The candidates are 12 crystals that contain magnesium, and the target is an elastic constant C33 of 102 GPa, within 7 GPa. Calculations with SevenNet-0 in SevenNet treat them one at a time. Earlier calculations provide the formation energy of all candidates, as summarized below.

| candidate | formation energy (eV/atom) |
|---|---|
| CaLi2MgP2O8 (P-3) | -2.638 |
| MgInBi (P4/nmm) | -0.099 |
| MgZnCd2S4 (R3m) | -0.858 |
| MgZnCd2O4 (P3m1) | -1.506 |
| Mg2ZrGeO6 (R3) | -2.585 |
| MgAlInO4 (R3m) | -2.434 |
| Mg4Zn4Se3S5 (R3m) | -1.037 |
| MgZnSn2O6 (R3) | -1.840 |
| MgCd5Se3S3 (P3m1) | -0.751 |
| Mg2ZnCuO4 (P-6m2) | -1.805 |
| MgSiO3 (R-3) | -2.726 |
| MgHf2ZnO6 (R3) | -2.926 |

Among crystals that contain magnesium, a higher formation energy mostly goes with a lower elastic constant C33, according to earlier results. The search uses this trend to pick the next candidate. First, MgZnCd2O4 is calculated, giving an elastic constant C33 of 160 GPa. A value that is too high calls for a higher formation energy, so MgZnCd2S4, whose formation energy is -0.858 eV/atom, is calculated next, giving 98 GPa. With this result the crystal sought is found, and no further candidates are examined.